Biaxial strain in the (0001) plane and the in-plane stress of MgZn3O4 (P3m1)

This section asks one question. What biaxial strain in the (0001) plane gives MgZn3O4 (P3m1) an in-plane stress of -2.185 GPa, within 0.400 GPa? Runs with rigid-ion Morse in LAMMPS 22 Jul 2025 settle it. Only the settings -2.4, -1.2, +1.2 and +2.4 % are available for runs.

First, a run at +2.4 %. It gives 2.840 GPa. A value that is too high calls for a change of setting. Since more stretching needs more tensile stress, the change went toward -1.2 %. This gave -2.246 GPa.

This matches the target within the tolerance, so the search ends after two runs. An interpolation between the runs gives about -1.16 % for exactly -2.185 GPa.